The search looks among 13 crystals of space group Cm that contain arsenic for one with a minimum direct gap of 0.655 eV, within 0.050 eV. Each candidate is calculated in turn with PBEsol in VASP. The mean nearest-neighbour distance of every candidate is known from earlier calculations. It is listed in the following table.

| candidate | mean nearest-neighbour distance (Å) |
|---|---|
| AlGa2InAsP3 | 2.3875 |
| Ga4Sb2AsP | 2.4599 |
| Al6As5P | 2.4224 |
| Ga4AsP3 | 2.3611 |
| Ga5As2P3 | 2.3707 |
| GaB4As5 | 2.1053 |
| Al5InSb4As2 | 2.5653 |
| Al2Ga3AsP4 | 2.3670 |
| Al7Ga2As6P3 | 2.4081 |
| La2TaAsO8 | 1.9677 |
| Al2In4As3P3 | 2.4932 |
| Al7GaSb4As4 | 2.5166 |
| Al2In3As2P3 | 2.4431 |

In crystals of space group Cm that contain arsenic, the mean nearest-neighbour distance and the minimum direct gap mostly move in opposite directions, as earlier results show. Those with a larger mean nearest-neighbour distance thus tend to have a smaller minimum direct gap. This guided the search.

The first calculation, for Al5InSb4As2, gives 0.502 eV. The result is too low. The next crystal, Al2In4As3P3, has a smaller mean nearest-neighbour distance of 2.4932 Å. It yields 0.684 eV. This is the crystal that was looked for. No further crystals were checked.